Selecting from single layers by in-plane Young's modulus

Using CP2K with PBE, we go through 13 single layers, one at a time, to find an in-plane Young's modulus of 57.3 N/m within 4.0 N/m.

Earlier calculations give the mean nearest-neighbour distance of each candidate, listed below.

```
candidate,mean nearest-neighbour distance (Å)
SnBiSbTe4,3.12
Si,2.25
SiTe2,2.73
CaCl2,2.77
ScBiTeSe2,2.86
MoSe2,2.55
GeSn3C4,1.97
Bi2Se3,2.94
ZrSeS,2.61
AlGaSeS,2.39
ReTe2,2.72
Bi2Te2Se,3.09
Ge3SnC4,1.90
```

Among single layers, a larger mean nearest-neighbour distance has mostly gone with a lower in-plane Young's modulus in earlier results, which helps us decide what to try.

1. The first candidate is AlGaSeS, with an in-plane Young's modulus of 71.0 N/m.
2. Too high. We move to MoSe2, whose mean nearest-neighbour distance is larger at 2.55 Å, and get 102.1 N/m.
3. The rule of thumb does not hold for MoSe2, whose result moved away from the target. Other factors besides the mean nearest-neighbour distance matter, so we carry on. Since the result is above the target, we pick a crystal with a larger mean nearest-neighbour distance, namely Bi2Te2Se (3.09 Å). It gives 59.7 N/m.

That lies close enough to 57.3 N/m, so this is the crystal the search was meant to find.